**Matching a chosen longitudinal speed of sound among crystals that contain gallium: a worked exercise**

Our target is a longitudinal speed of sound of 4.455 km/s, with a tolerance of 0.100 km/s. The candidates are 12 crystals that contain gallium. We compute their longitudinal speeds of sound one by one with PET-OMAD-S in UPET. We already know the mean nearest-neighbour distance for every candidate from earlier calculations. They are collected in the following table.

```
candidate      structure  mean nearest-neighbour distance (Å)
Mg2GaIn3O8          R-3m                                2.046
Ga3SbAsP              Cm                                2.422
TiGa2Ag           P4/mmm                                2.776
AlGa6As5N2            Cm                                2.190
GaBP2               P3m1                                2.072
Al2Ga5Bi3As4         R3m                                2.528
Ti3V3GaGe             R3                                2.486
GaIn4N5             Imm2                                2.076
TaGaC2              P3m1                                2.022
GaAlN2              P3m1                                1.909
GaIn3Sb2As2        P-4m2                                2.654
ScGa3         Cu3Au type                                2.860
```

We can use a trend found in earlier results for crystals that contain gallium. In these crystals, the longitudinal speed of sound is mostly lower where the mean nearest-neighbour distance is larger. That guides our choice. The first candidate is GaIn4N5. Its longitudinal speed of sound comes out as 5.596 km/s. That value is too high. A larger mean nearest-neighbour distance should help, so we try Ga3SbAsP (2.422 Å). The result is 4.654 km/s. From the last two points, a straight line predicts a mean nearest-neighbour distance of roughly 2.495 Å. The nearest remaining crystal is Ti3V3GaGe, with 2.486 Å. It yields 5.646 km/s. For Ti3V3GaGe, the value went the wrong way. So the mean nearest-neighbour distance does not fully determine the outcome. The search goes on. We are above the target. We therefore move to a larger mean nearest-neighbour distance. The candidate ScGa3 has 2.860 Å and gives 4.512 km/s. This is within the tolerance. So this crystal is the one we were looking for.